Which of 14 crystals of space group P-3m1 that contain oxygen has a shear modulus of 89.1 GPa, within 2.0 GPa? The shear modulus is calculated with SevenNet-l3i5 in SevenNet, one candidate at a time. The table lists the formation energy of every candidate, as known from earlier calculations.

<table>
<tr><th>candidate</th><th>formation energy (eV/atom)</th></tr>
<tr><td>Rb3Ta2NbO9</td><td>−2.4922</td></tr>
<tr><td>AlGaAu2O4</td><td>−1.5268</td></tr>
<tr><td>BaSr2Hf3O9</td><td>−3.3706</td></tr>
<tr><td>Ti2SnPb3O9</td><td>−1.9811</td></tr>
<tr><td>LaYAl2O6</td><td>−3.1472</td></tr>
<tr><td>Sr3HfNb2O9</td><td>−2.9318</td></tr>
<tr><td>Mg6SeSO4</td><td>−1.9645</td></tr>
<tr><td>ScAlCu2O4</td><td>−2.1632</td></tr>
<tr><td>AlInCu2O4</td><td>−1.5179</td></tr>
<tr><td>Sr3ZrTi2O9</td><td>−3.1555</td></tr>
<tr><td>Sr3MgNb2O9</td><td>−2.8623</td></tr>
<tr><td>Al2GaInO6</td><td>−2.3165</td></tr>
<tr><td>LuScAl2O6</td><td>−3.2890</td></tr>
<tr><td>Cs3Ta2NbO9</td><td>−2.3081</td></tr>
</table>

Among crystals of space group P-3m1 that contain oxygen, a higher formation energy has mostly gone with a lower shear modulus in earlier results, and the choice follows this.

The first run, for Sr3HfNb2O9, gives 68.6 GPa.

Below the target, so a lower formation energy is needed: BaSr2Hf3O9, at −3.3706 eV/atom, gives 95.2 GPa.

A linear estimate places the target near a formation energy of −3.2700 eV/atom. Of the remaining candidates, LuScAl2O6 (−3.2890 eV/atom) is closest and yields 92.2 GPa.

Too high, hence Sr3ZrTi2O9, with formation energy −3.1555 eV/atom, which is higher. It gives 90.1 GPa.

This matches 89.1 GPa within the tolerance, so this crystal is the one looked for.